The task is to find, among 14 films that contain tungsten, a crystal with a surface energy of 0.9 J/m² to within 0.1 J/m². Each candidate is calculated in turn with PET-OMAD-S in UPET. The table below gives the mean nearest-neighbour distance of each candidate, taken from earlier calculations.

```json
[
  {"candidate": "W5Mo(100)", "crystal structure": "C2/m", "film": "18.9 Å", "mean nearest-neighbour distance (Å)": 2.6828},
  {"candidate": "TiW2(100)", "crystal structure": "Fmmm", "film": "6.3 Å", "mean nearest-neighbour distance (Å)": 2.6197},
  {"candidate": "Ta2W2Mo3(110)", "crystal structure": "C2/m", "film": "4.4 Å", "mean nearest-neighbour distance (Å)": 2.5099},
  {"candidate": "WMo3N2(100)", "crystal structure": "Imm2", "film": "6.3 Å", "mean nearest-neighbour distance (Å)": 2.0647},
  {"candidate": "HfWO4(100)", "crystal structure": "P-1", "film": "10.0 Å", "mean nearest-neighbour distance (Å)": 1.9994},
  {"candidate": "Ta2WCN2(010)", "crystal structure": "Amm2", "film": "18.4 Å", "mean nearest-neighbour distance (Å)": 2.0325},
  {"candidate": "Zr3Ru2WSi3(010)", "crystal structure": "Amm2", "film": "5.9 Å", "mean nearest-neighbour distance (Å)": 2.5454},
  {"candidate": "TiWSi4(010)", "crystal structure": "Amm2", "film": "5.0 Å", "mean nearest-neighbour distance (Å)": 2.5282},
  {"candidate": "TiTaW2(010)", "crystal structure": "Cmm2", "film": "6.9 Å", "mean nearest-neighbour distance (Å)": 2.6932},
  {"candidate": "Pt3W(100)", "crystal structure": "I4/mmm", "film": "3.9 Å", "mean nearest-neighbour distance (Å)": 2.6031},
  {"candidate": "VWN2(100)", "crystal structure": "Imm2", "film": "8.4 Å", "mean nearest-neighbour distance (Å)": 2.0406},
  {"candidate": "WMo2Si6(001)", "crystal structure": "C222", "film": "6.5 Å", "mean nearest-neighbour distance (Å)": 2.5252},
  {"candidate": "CaWO4(101)", "crystal structure": "I4_1/a", "film": "14.2 Å", "mean nearest-neighbour distance (Å)": 1.8860},
  {"candidate": "WO3(100)", "crystal structure": "P4/ncc", "film": "13.4 Å", "mean nearest-neighbour distance (Å)": 1.8030}
]
```

Previous results for films that contain tungsten suggest that their surface energy mostly rises with the mean nearest-neighbour distance, being higher where the mean nearest-neighbour distance is larger. This relation guided which candidates were tried.

We begin with TiTaW2(010), which gives 2.8 J/m². Since the result lies above the target, we turn to a crystal with a smaller mean nearest-neighbour distance, namely VWN2(100) (2.0406 Å), which yields 2.9 J/m². With VWN2(100), the result moves away from the target despite the rule of thumb, so the mean nearest-neighbour distance is not the only factor. The search goes on. Since the result lies above the target, we turn to a crystal with a smaller mean nearest-neighbour distance, namely WO3(100) (1.8030 Å), which yields 0.9 J/m². Its value matches the target of 0.9 J/m² within the tolerance, so this crystal is the one the search was looking for.